Screening sheets that contain sulfur for a target electron affinity

The aim is to find, among 12 sheets that contain sulfur, a crystal whose electron affinity is 5.424 eV to within 0.100 eV. Candidates are calculated one after another using PBEsol in VASP 6.6.1. The crystal structures had been relaxed beforehand with PBE.

Earlier calculations provide the band gap for every candidate, as given in the following table.

\begin{tabular}{lr}
\hline
candidate & band gap (eV) \\
\hline
Hf4Se7S & 0.58 \\
Ge4SeS3 & 1.39 \\
Al2SeS & 1.95 \\
PtSnS4 & 1.19 \\
Si4SeS7 & 3.12 \\
PbSnS2 & 1.21 \\
ZrTi3S8 & 0.17 \\
Zr2Hf2TeSe3S4 & 0.30 \\
Ge2SeS & 1.24 \\
ZrSn3S8 & 0.66 \\
HfSeS & 0.77 \\
CrSBr & 0.37 \\
\hline
\end{tabular}

The selection is guided by a trend seen in earlier results for sheets that contain sulfur: those with a larger band gap tend to have a smaller electron affinity.

Calculation begins with Ge4SeS3, which gives 3.456 eV.

Since the value falls short of the target, the next candidate has a smaller band gap. This is ZrTi3S8 (0.17 eV), which yields 5.768 eV.

A linear estimate places the target at a band gap of about 0.35 eV. The closest remaining choice, CrSBr with 0.37 eV, returns 5.468 eV.

This crystal therefore meets the requirement, and the search concludes after three runs.